BaMnSbF (P4/nmm): setting the density by changing the pressure

The target is a density of 6.068 g/cm³ for BaMnSbF (P4/nmm), with a tolerance of 0.040 g/cm³. The pressure is varied, and each setting is calculated with r2SCAN in VASP. Only the values 0, 2, 4 and 8 GPa can be sampled in the calculations.

The first run, at 0 GPa, gives 5.608 g/cm³. The value so far is too low. We know that pressure raises the density. The next run therefore used 2 GPa. It gave 5.835 g/cm³.

From a straight line through the last two points, the target lies at about 4.1 GPa. The run at 4 GPa gives 6.042 g/cm³. The result is within the tolerance, so the search stops. In total we made three runs.